Which of 17 crystals of space group Pm-3n has a maximum zone-centre phonon frequency without LO shift of 626 cm⁻¹, within 9 cm⁻¹? We calculate the maximum zone-centre phonon frequency without LO shift for one candidate at a time, with PET-OMat-S in UPET 0.3.1.

The table below shows the volume per atom for each candidate, taken from earlier calculations.

```
candidate  volume per atom (Å³)
OsMo3                    15.499
V3Au                     14.466
Ti3Cu                    15.548
MgNi3O4                   9.771
Ta3Al                    17.608
Ta3Ga                    17.560
Mo3Si                    14.741
V3As                     13.235
Nb3Co                    16.498
Ta3Si                    16.875
In3Au                    24.570
TiMo3                    16.031
CoMo3                    14.493
V3Si                     12.992
LiTa3                    17.195
Zr3Au                    21.162
AlW3                     15.657
```

Earlier results for crystals of space group Pm-3n show that those with a larger volume per atom mostly have a lower maximum zone-centre phonon frequency without LO shift. We use this to guide the choice.

LiTa3 goes first. It gives 446 cm⁻¹. This is too low. So we pick a crystal with a smaller volume per atom: V3Si, with 12.992 Å³. It gives 337 cm⁻¹. Here the guide does not hold. V3Si moves away from the target, so the volume per atom is not the whole story. We go on. We need a higher value, so we move to a smaller volume per atom. MgNi3O4 has 9.771 Å³ and gives 624 cm⁻¹. This crystal meets the target. No further calculation is needed.